The question for Nb3WMo3 (R3m) is which biaxial strain in the (0001) plane gives a density of 10.32 g/cm³ within 0.02 g/cm³. Runs with PBEsol in VASP settle it. Calculations can be done at 0, +1, +2 and +3 % only, which sets the resolution of the answer.

A first run at 0 % yields 10.67 g/cm³. So far the result is too high. It is known that stretching a crystal usually lowers its density. This points to +2 % as the next setting, which yields 10.44 g/cm³.

From the last two runs, a linear estimate gives +3.0 %. At +3 %, the closest available setting, the result is 10.32 g/cm³. With this, the target is met and the search is complete.